The study searches 14 crystals of space group Pmm2 that contain phosphorus for one with a Debye temperature of 383.42 K, within 10.00 K. We compute the Debye temperature for one candidate after another, using GFN1-xTB in tblite 0.8.0. The table below lists the volume per atom of every candidate from earlier calculations.

| candidate | volume per atom (Å³) |
|---|---|
| Al5GaAs5P | 21.911 |
| Al4As3P | 21.538 |
| In2AsP | 27.272 |
| Al5InAs4P2 | 22.234 |
| Al5GaAsP5 | 21.566 |
| Al3In3AsP5 | 23.716 |
| B3AsP2 | 12.337 |
| In4As3P | 27.676 |
| Al3BAs2P2 | 19.083 |
| Al4SbAsP2 | 22.201 |
| Al8As7P | 21.608 |
| Al4GaInAs4P2 | 22.382 |
| GaInAsP | 24.593 |
| Al3BAsP3 | 19.001 |

The search draws on earlier results for crystals of space group Pmm2 that contain phosphorus, in which the Debye temperature is mostly lower where the volume per atom is larger. In2AsP comes first and gives 211.80 K. The result falls short of the target. We therefore pick Al3In3AsP5, whose volume per atom is smaller at 23.716 Å³, and obtain 306.59 K. A linear estimate from the last two results suggests a volume per atom of about 20.834 Å³. Among those left, Al4As3P is nearest, at 21.538 Å³. Its result is 352.91 K. From a linear estimate, the target lies at a volume per atom of about 20.103 Å³. Among the candidates left, Al3BAs2P2 is closest with 19.083 Å³, giving 424.76 K. The search rule, applied to the results so far, puts the volume per atom of the wanted crystal between 19.083 Å³ and 21.538 Å³. No remaining candidate has a volume per atom in that window, so the screening stops here. The nearest value comes from Al4As3P, with 352.91 K.